At which strain along [001] under uniaxial stress does the transverse strain of Ge3SnO8 (P2) reach 0.31 %, within 0.06 %? I answered this with r2SCAN calculations in VASP 6.6.1. Runs are possible at -2, -1, +1 and +2 % and at no other settings.

I started at +2 %, which gives -0.60 %. The result so far is too low. Since a crystal that is stretched in one direction usually shrinks across it, I moved to -1 %, which gives 0.32 %. The target of 0.31 % is met within the tolerance, and the search stops.